At which pressure does the lattice parameter a of Cd (hcp) come to 2.9709 Å, within 0.0030 Å? Calculations with PBEsol in the unnamed code are used to answer this. Runs are possible at 0, 1, 2, 3 and 4 GPa only, so the answer has to be one of these settings.

The first run, at 0 GPa, gives 3.0086 Å.

The value so far is too high. Since pressure usually shortens the lattice parameters, the next setting is 2 GPa, which gives 2.9816 Å.

Drawing a straight line through the last two results puts the target at about 2.8 GPa. Of the available settings, 3 GPa is nearest, and it gives 2.9696 Å.

With this value inside the tolerance, the search stops after three runs.